Among 11 crystals with the fluorite structure, the workflow seeks one with a density of states near the Fermi level within 0.1 states/eV per atom of 1.4 states/eV per atom, calculating the density of states near the Fermi level with PBE in CP2K 2026.2 for one candidate at a time. Before these calculations, each structure was relaxed with PBEsol.

The following table gives the mean atomic mass of every candidate, known in advance.

```
candidate,mean atomic mass (u)
CrH2,18
NbO2,42
ScH2,16
CoW2,142
RuGe2,82
WSi2,80
RuSi2,52
TiH2,17
IrO2,75
CoSi2,38
NiSi2,38
```

The choice is guided by earlier results for crystals with the fluorite structure: a higher mean atomic mass there mostly comes with a higher density of states near the Fermi level.

The search starts with CoSi2, whose density of states near the Fermi level comes out as 0.3 states/eV per atom. To raise the result, CoW2 is tried, with a higher mean atomic mass of 142 u. It gives 1.4 states/eV per atom. This crystal is the one sought, and the search ends.